The task is to find the share of Mo replaced by Nb for which the film height of MoO2 (single layer) equals 2.34 Å, allowing 0.01 Å. Runs are done with PBEsol in VASP 6.6.1. The available settings are 0, 25, 50, 75 and 100 %. No runs are possible between or beyond them.

Began at 50 % and got 2.38 Å. Result above target, direction not yet known. A further run at 75 % gives 2.37 Å. Still short of the target after the last step, so further in the same direction, to 100 %. Result: 2.34 Å. Inside the tolerance, so search finished. Total: three runs.